Find the pressure for which the lattice parameter a of Sc5Al3N8 (R-3m) is 3.034 Å, to within 0.002 Å. The lattice parameter a comes from PBEsol calculations in VASP. The available settings are 0, 4, 8 and 12 GPa. There are no runs at any other setting.

First run, at 0 GPa: 3.067 Å. The value so far is too high. Since pressure usually shortens the lattice parameters, the next setting to try is 4 GPa, on the side that this points to. It gives 3.050 Å.

Draw a straight line through the last two points: it hits the target near 7.8 GPa. We take 8 GPa, the closest setting, and get 3.033 Å. That is within the tolerance, so the search stops here.